### Selecting from crystals of space group P3m1 that contain bismuth by elastic constant C11

We search 9 crystals of space group P3m1 that contain bismuth for an elastic constant C11 of 53 GPa, within 1 GPa, with one PET-OMAD-S calculation in UPET per candidate. Earlier calculations give the following values of mean nearest-neighbour distance for the candidates.

```
candidate	mean nearest-neighbour distance (Å)
Ga2InBiSb2	2.69
BaSrHgBi2	3.21
Bi8Se3S	2.99
BeGeBi2	2.59
AlGaBiAs	2.56
Ga2InBiN2	2.15
Ga2InBiAs2	2.52
Ga2InBiP2	2.43
CaCd2BiAs	2.86
```

Since earlier results for crystals of space group P3m1 that contain bismuth show that a larger mean nearest-neighbour distance mostly goes with a lower elastic constant C11, the choice follows this trend. For the first candidate, Ga2InBiSb2, the elastic constant C11 is 74 GPa. This is too high, so a crystal with a larger mean nearest-neighbour distance follows: Bi8Se3S (2.99 Å), which gives 66 GPa. Too high. The next candidate has a larger mean nearest-neighbour distance: BaSrHgBi2, at 3.21 Å, gives 53 GPa. The search therefore ends here, with this crystal as the one sought.